The task is to find which of 11 crystals that contain hydrogen has an effective electron mass of 0.36 mₑ, within 0.01 mₑ. Single-candidate runs with PBE+D3(BJ) in CP2K are used. Lattice parameters and atomic positions come from an earlier relaxation with PBEsol. The band gap of each candidate, known from earlier calculations, is listed below.

```
candidate               band gap (eV)
NaP2HO6 (R32)                   1.769
CaLiSiHO4 (P2_1)                5.038
NaZnSiHO4 (P2_12_12_1)          3.604
Mg3CdH6F2 (Amm2)                2.755
CaLiSnHO4 (P2_1)                2.810
Ba3Al3SiGe2H3 (R3)              0.674
CsKH2F4 (I422)                  6.601
Mg3CdH8 (Cmmm)                  2.161
Na2HIO (Pnma)                   3.422
Li4H3Cl (Pm-3m)                 4.177
Li4HCl3 (Pm-3m)                 5.146
```

Trend for crystals that contain hydrogen from earlier results: larger band gap, mostly larger effective electron mass. The search follows this trend. First, NaP2HO6 is calculated, giving 0.29 mₑ. Below target, so the next choice is Mg3CdH6F2, with a larger band gap of 2.755 eV. It yields 0.48 mₑ. From the last two results, a linear estimate places the target at a band gap of about 2.132 eV. The candidate nearest to this is Mg3CdH8, with a band gap of 2.161 eV. It gives 0.37 mₑ. The target of 0.36 mₑ is met by Mg3CdH8, at 0.37 mₑ. Total: three runs.